**Tuning the mean nearest-neighbour distance of NiPdSiGe (Pmm2) through the pressure**

The mean nearest-neighbour distance of NiPdSiGe (Pmm2) should come to 2.380 Å, within 0.001 Å. The question is which pressure achieves this, and PBE calculations in Quantum ESPRESSO settle it. Runs were possible at a fixed set of values, namely 0, 1.5, 3 and 4.5 GPa.

We start at 0 GPa. The result is 2.389 Å.

The value stands too high at this point. Because pressure usually brings the atoms closer together, the right move is clear. The search goes to 3 GPa. There it finds 2.380 Å. That counts as a match for 2.380 Å. The search stops after two runs.